Which of 12 crystals that contain lithium has a bulk modulus of 83.6 GPa, within 4.0 GPa? We compute the bulk modulus one candidate at a time with MACE-MPA-0 in MACE. The mean nearest-neighbour distance of each candidate is known from earlier calculations and listed below.

```json
[
  {"candidate": "Li2IBr (P4/mmm)", "mean nearest-neighbour distance (Å)": 2.8796},
  {"candidate": "Li6NiCl8 (Fm-3m)", "mean nearest-neighbour distance (Å)": 2.5073},
  {"candidate": "LiAgBi2O6 (R32)", "mean nearest-neighbour distance (Å)": 2.1081},
  {"candidate": "LiMgOs2O6 (R32)", "mean nearest-neighbour distance (Å)": 1.9546},
  {"candidate": "LiCr4AlS8 (F-43m)", "mean nearest-neighbour distance (Å)": 2.3430},
  {"candidate": "LiZnGa2 (P2/m)", "mean nearest-neighbour distance (Å)": 2.7527},
  {"candidate": "Li2ZnO2 (P2_1/c)", "mean nearest-neighbour distance (Å)": 1.9340},
  {"candidate": "Li2TaNbO6 (P4/m)", "mean nearest-neighbour distance (Å)": 2.0722},
  {"candidate": "LiY3Se2S3 (P-62m)", "mean nearest-neighbour distance (Å)": 2.5160},
  {"candidate": "LiSnNO (Pca2_1)", "mean nearest-neighbour distance (Å)": 1.9947},
  {"candidate": "LiLaCdP2 (Pmmm)", "mean nearest-neighbour distance (Å)": 2.6239},
  {"candidate": "Li6MnCl8 (Fm-3m)", "mean nearest-neighbour distance (Å)": 2.5664}
]
```

For crystals that contain lithium, earlier results mostly pair a larger mean nearest-neighbour distance with a lower bulk modulus, and this guides the search. For Li2IBr, the first candidate, the result is 21.7 GPa. Since the value is too low, we pick LiCr4AlS8 with its smaller mean nearest-neighbour distance (2.3430 Å) and obtain 82.6 GPa. That is within tolerance. This crystal is the one looked for, and the search ends.